Finding the biaxial strain in the (001) plane that gives LaYO3 (C2/m) a set mean nearest-neighbour distance

Question: at which biaxial strain in the (001) plane does the mean nearest-neighbour distance of LaYO3 (C2/m) reach 2.270 Å, within 0.001 Å? Answered with PBEsol calculations in VASP. The available settings are -3, -2, -1 and 0 %, and no runs can be made at other values.

Run 1 at 0 % yields 2.287 Å. Current value: too high. It is known that stretching a crystal usually moves its atoms apart. This points to -2 % as the next setting, and it gives 2.276 Å. On a straight line through the last two runs, the target falls at about -3.1 %. The run at -3 %, closest to that, gives 2.270 Å. This is within the tolerance, so the search ends.

The full set of runs follows, in order of execution.

```
strain (%)  mean nearest-neighbour distance (Å)
0                                         2.287
-2                                        2.276
-3                                        2.270
```